At which biaxial strain in the (001) plane does TiSi2 (Fddd) have a mean nearest-neighbour distance of 2.5270 Å, to within 0.0007 Å? We address this with PBEsol calculations in VASP 6.6.1. Runs were possible only at the settings -2, -1, 0, +1 and +2 %.

The starting point is −2 %. It gives 2.5169 Å.

The value obtained so far is too low. Since stretching a crystal usually moves its atoms apart, the search moves to −1 %. This run gives 2.5198 Å.

The last change helped but was not enough. The next setting is 0 %, which gives 2.5230 Å.

By a linear estimate, the target lies at roughly +1.2 %. The run is made at +1 %, the nearest available setting. It returns 2.5265 Å.

The result is within the tolerance. No further runs are needed.